**Finding the biaxial strain in the (110) plane for a target minimum direct gap in BAsO4 (I-4)**

The question is at which biaxial strain in the (110) plane the minimum direct gap of BAsO4 (I-4) reaches 5.547 eV, within 0.003 eV. Calculations with r2SCAN in VASP answer it. The crystal structures had been relaxed beforehand with a different method, PBEsol. We can run calculations at the following settings only: 0, +1, +2 and +3 %.

A first calculation at 0 % yields 5.556 eV. With the starting setting at the edge of what is available and its result above the target, the search can only proceed in one direction. It moves to +2 %, where the calculation returns 5.451 eV. The target falls between the runs at 0 % and +2 %. A run at +1 %, which lies in between, gives 5.549 eV. That meets the target of 5.547 eV. No further runs are needed.